For BaCd2S3 (Cmmm), which pressure gives a mean nearest-neighbour distance of 2.624 Å within 0.002 Å? Calculations with PBEsol in VASP 6.6.1 answer this. The run grid is fixed at 0, 1, 2 and 4 GPa. Points between these settings cannot be run.

The first run is at 0 GPa. It gives 2.634 Å.

The value so far is too high. Since pressure usually brings the atoms closer together, the next setting is 1 GPa. It gives 2.625 Å.

The result is close enough to 2.624 Å. The search ends here, after two runs.